Which of 11 crystals of space group R32 has a formation energy of −3.0182 eV/atom, within 0.1000 eV/atom? The formation energy is calculated for one candidate at a time with SevenNet-l3i5 in SevenNet. The candidates and their mean nearest-neighbour distances from earlier calculations are listed in the table.

```
candidate  mean nearest-neighbour distance (Å)
BaSc2NbO6                                 2.04
CrWMoN3                                   2.14
SrSc2NbO6                                 2.03
Cr6As5P                                   2.43
CaHfAl2O6                                 1.94
GaInO3                                    2.06
CaSc2NbO6                                 2.01
Au5As                                     2.94
Ni3S2                                     2.25
AlInSe3                                   2.62
KLiBi2O6                                  2.18
```

Earlier results for crystals of space group R32 show that a larger mean nearest-neighbour distance mostly goes with a higher formation energy. This guides the choice among the candidates.

Au5As goes first and gives 0.1251 eV/atom.

The result lies above the target. Next is CrWMoN3, with a smaller mean nearest-neighbour distance of 2.14 Å. It gives −0.3352 eV/atom.

The value is too high. So the next pick is CaHfAl2O6, whose mean nearest-neighbour distance is smaller, at 1.94 Å. It gives −3.0622 eV/atom.

Its value meets the target of −3.0182 eV/atom. This is the crystal that was looked for.